### Debye temperature as a selection criterion within crystals of space group Pnnm

This section describes a search among 8 crystals of space group Pnnm for a Debye temperature of 169 K, within a tolerance of 10 K. Each candidate was calculated in turn with MACE-MPA-0 as implemented in MACE 0.3.16. Below, the candidates are listed together with their mean nearest-neighbour distance from earlier calculations.

| candidate | mean nearest-neighbour distance (Å) |
|---|---|
| MgGe2B2 | 2.155 |
| LaAuSe2 | 2.606 |
| InTe | 2.875 |
| LaAuO2 | 2.131 |
| MgSi2B2 | 2.106 |
| LaAuS2 | 2.478 |
| Mg3B2Se6 | 2.174 |
| MgNb2S4 | 2.489 |

Among crystals of space group Pnnm, a larger mean nearest-neighbour distance mostly goes with a lower Debye temperature, according to earlier results. This guides which candidate to try next. A first calculation for LaAuO2 gives 231 K. Since the result is too high, we moved to a larger mean nearest-neighbour distance and calculated Mg3B2Se6 (2.174 Å), obtaining 277 K. With Mg3B2Se6, the result went the wrong way, which means the mean nearest-neighbour distance is not all that counts. We nevertheless continue the search. Since the result is too high, we moved to a larger mean nearest-neighbour distance and calculated LaAuS2 (2.478 Å), obtaining 172 K. The search is complete: this is the crystal being looked for.